Setting the mean nearest-neighbour distance of AlNi (R-3m) by strain along [1-100] under uniaxial stress

Target: a mean nearest-neighbour distance of 2.5338 Å for AlNi (R-3m), tolerance 0.0005 Å. Variable: strain along [1-100] under uniaxial stress. Calculations: MEAM in LAMMPS. Calculations can be carried out for -1.6, -0.8, 0, +0.8 and +1.6 % only, and at no other setting.

Starting at 0 %, the calculation gives 2.5319 Å. The result is below the target. A second run at +1.6 % is needed to see which way to go, and it gives 2.5249 Å.

Drawing a straight line through the last two points puts the target near -0.43 %. The run at -0.8 %, the closest available setting, gives 2.5341 Å. This is within tolerance of the target, and the search ends.